### Matching a target change in volume per atom within a set of point defects in crystals that contain titanium

The question is which of 13 point defects in crystals that contain titanium reaches a change in volume per atom of 1.3 % within 0.1 %. Calculations with PBE+D3(BJ) in VASP 6.6.1 address one candidate at a time.

Earlier calculations give the following values of distance to the site's neighbours for the candidates.

```
candidate	crystal structure	defect	mean distance to neighbours (Å)
TiMoSe4	P-6m2	Bi-doped, cell of 24 atoms	2.786
TiMoS4	P-6m2	Sc-doped, cell of 24 atoms	2.490
HfTiSn2S8	P3m1	In-doped, cell of 36 atoms	2.600
TiSnSe2S2	P3m1	In-doped, cell of 24 atoms	2.594
Ti2TeSe2S	P-3m1	8.33% P	2.382
TiMoTe2S2	P-6m2	11.1% Nb	2.750
HfTiSe2S2	P-3m1	Nb-doped, cell of 24 atoms	2.599
Ti2BrN2Cl	R3m	Se-doped, cell of 24 atoms	2.813
Ti2Se3S	P3m1	As-doped, cell of 24 atoms	2.555
TiSnS4	P-3m1	V-doped, cell of 24 atoms	2.410
ZrTiSe2S2	P3m1	12.5% As	2.610
HfTiTe2Se2	P2/m	Br-doped, cell of 24 atoms	2.762
TiSeS	P3m1	16.7% Sb	2.922
```

Guide for the choice: in earlier results on point defects in crystals that contain titanium, those with a larger distance to the site's neighbours mostly had a larger change in volume per atom.

Candidate 1, TiMoTe2S2 with 11.1% Nb: change in volume per atom 0.3 %. Below target. Se-doped Ti2BrN2Cl, whose distance to the site's neighbours is larger at 2.813 Å, gives 0.0 %. For Se-doped Ti2BrN2Cl the result moved the wrong way. This shows that distance to the site's neighbours alone does not determine the outcome. The search continues. A larger distance to the site's neighbours is needed after this low result, and TiSeS with 16.7% Sb, at 2.922 Å, is calculated next, giving 1.3 %. This crystal satisfies the search for 1.3 %. Total: three runs.